We look for the biaxial strain in the plane normal to [001] that gives SiO2 (P3_221) a minimum direct gap of 6.04 eV, within 0.01 eV, using LDA calculations in the unnamed plane-wave code. You may choose from 0, +0.75, +1.5, +2.25 and +3 %, and no other settings are possible.

The first run, at 0 %, gives 6.12 eV.

Since the starting setting was an extreme one and its result came out too high, the search can only move in one direction. Trying +0.75 % gives 6.09 eV.

From a linear estimate based on the last two runs, the target lies near +2.00 %. The closest setting we can use is +2.25 %, giving 6.04 eV.

The target of 6.04 eV is now met within the tolerance, and the search is complete.